The question is this. At what thickness of a film with (100) faces does the mean nearest-neighbour distance of NaFeAs (P4/nmm) reach 2.4221 Å, within 0.0040 Å? We answer it with PET-MAD-S 1.6 calculations in UPET 0.3.1. The available settings are 3.9, 5.8, 7.7 and 9.7 Å. No others can be run.

The first run is at 9.7 Å. It gives 2.4944 Å. The first setting was the outermost one available. Its value was too high. So the remaining choices all lie on one side. We try 5.8 Å next and obtain 2.4808 Å.

The value moved towards the target but did not reach it. So we carry on to 3.9 Å. It gives 2.4203 Å. That is close enough to 2.4221 Å. The search stops after three runs.

The following table gathers the runs just described. The order is that in which they were made.

\begin{tabular}{lr}
\hline
thickness (Å) & mean nearest-neighbour distance (Å) \\
\hline
9.7 & 2.4944 \\
5.8 & 2.4808 \\
3.9 & 2.4203 \\
\hline
\end{tabular}